For GeSnO4 (P2_1/c), which biaxial strain in the (100) plane brings the minimum direct gap to 0.645 eV, within 0.010 eV? We calculate it with PBE, using GPAW. The settings we can actually compute are -1.5, -0.75, 0, +0.75 and +1.5 %, and no others.

Run one, at -0.75 %: 0.799 eV. Too high, and with a single point the direction is unclear. A second run at -1.5 % gives 0.862 eV.

A linear estimate through the last two runs points to about +1.08 %. We run the nearest setting, +0.75 %, and obtain 0.686 eV. The linear estimate from the last two runs is about +1.27 %. The nearest setting we can use is +1.5 %: 0.639 eV. That lands within the tolerance around the target 0.645 eV, and we stop.